### A worked example: thickness of a film with (010) faces and the density of states near the Fermi level of TaAsP (C2/m)

Our question: at what thickness of a film with (010) faces does the density of states near the Fermi level of TaAsP (C2/m) reach 0.26 states/eV per atom, within 0.02 states/eV per atom? We answer it with r2SCAN calculations in the unnamed plane-wave code. Runs are possible at 5, 6.7, 8.3 and 10 Å, and at no other setting.

We start at 8.3 Å. The result is 0.34 states/eV per atom. The result lies above the target. One run gives no direction, so we test 5 Å. That gives 0.62 states/eV per atom. Wrong direction. The next run is on the other side, at 10 Å. There the value is 0.25 states/eV per atom. That is within the tolerance, so the search ends.